# Adjusting biaxial strain in the (0001) plane to reach a target volume per atom in CoPdO2 (R-3m)

For CoPdO2 (R-3m), we look for the biaxial strain in the (0001) plane that gives a volume per atom of 10.22 Å³ within 0.02 Å³. The volume per atom is calculated with PET-OMAD-S, using UPET. The available settings are -1, 0, +1 and +2 %. Values between them cannot be run.

The first run, at +2 %, gives 10.37 Å³. At this point the result is too high. It is known that stretching a crystal usually gives it more volume. Applying this, the next setting is 0 %, and the run gives 10.06 Å³. The linear estimate from the last two runs is about +1.0 %. At +1 %, the nearest available setting, the result is 10.22 Å³. This lies within the tolerance around the target, and the search is complete after three runs.